The question considered is which share of Au replaced by Cd brings the lattice parameter c of YAuSn (P6_3mc) to 7.273 Å, with a tolerance of 0.004 Å. It is answered by PBEsol calculations in VASP. Results exist for the settings 0, 8.33, 16.67 and 25 % only. Intermediate settings were not computed.

At 0 %, the initial calculation yields 7.332 Å.
The search began at the end of the range of settings. That result exceeded the target, which leaves settings in only one direction. Accordingly, 16.67 % followed, with a result of 7.271 Å.
This value lies within the tolerance of the target, and the search stops after two runs.
Between the calculated points, the value of 7.273 Å itself corresponds to approximately 16.12 %.